# Which of the crystals that contain silicon has the electronic permittivity we want

Our task is to find, among 11 crystals that contain silicon, a crystal with an electronic permittivity of 2.49, within 0.10. Each candidate gets its own LDA calculation in Quantum ESPRESSO. The geometry comes from another method: we relax each crystal structure with PBEsol before computing anything else.

From earlier calculations we already have the band gap of each candidate, and we put them in a table.

```
candidate,structure,band gap (eV)
Cs2SiF6,Fm-3m,7.019
Si3N4,P6_3/m,4.108
Si3N4,Fd-3m,3.264
SiGeO4,Cmmm,3.044
Si2N2O,Cmc2_1,4.871
Si3N4,I-43d,3.918
Rb2SiF6,Fm-3m,7.029
SiC,zinc blende,1.318
Si5GeN8,F-43m,3.396
SiO2,I4_1/amd,6.076
SiO2,P4_12_12,5.384
```

Earlier results for crystals that contain silicon show that those with a larger band gap mostly have a lower electronic permittivity. We use that to pick which candidate to try. Our first calculation, for SiGeO4, gives an electronic permittivity of 3.90. Too high. We move to a larger band gap and take Si2N2O, whose band gap is 4.871 eV. It gives 3.39. That is too high, so we pick a crystal with a larger band gap: SiO2 (P4_12_12), at 5.384 eV, which gives 2.27. Here the search comes up empty. The rule and the data so far tell us to look for a band gap between 4.871 eV and 5.384 eV. We go through the remaining candidates, and none of them lies there. Of all the results, the value for SiO2 (P4_12_12), 2.27, comes nearest.